**Searching crystals of three elements for a target minimum direct gap**

We are looking among 11 crystals of three elements for one with a minimum direct gap of 9.30 eV, give or take 0.20 eV. Candidates are calculated one by one with GLLB-SC in GPAW. We did not relax the structures in this step. That had already been done with PBE+D3(BJ).

Here is the known mean atomic mass for every candidate.

```
candidate        mean atomic mass (u)
MgPb3I8 (P2/m)                  138.4
BiSbTe3 (C2/m)                  142.7
AlH3O3 (P2_1/c)                  11.1
Sb2Te2S (R3m)                   106.2
W2TeS3 (P3m1)                    98.6
ReSeS (P-1)                      99.1
InBiSe3 (R3m)                   112.1
ZrSnS4 (P-3m1)                   56.4
HfSnO4 (P-3m1)                   60.2
Zn2AsBr (P2)                     71.4
ZrSeS (P3m1)                     67.4
```

The choice is guided by earlier results for crystals of three elements, where a higher mean atomic mass usually came with a smaller minimum direct gap.

The first candidate is ZrSnS4, and its minimum direct gap comes out at 2.44 eV.

Too low. Next is AlH3O3, whose mean atomic mass is lower at 11.1 u, and it gives 9.44 eV.

That matches the target of 9.30 eV, and the search ends with this crystal.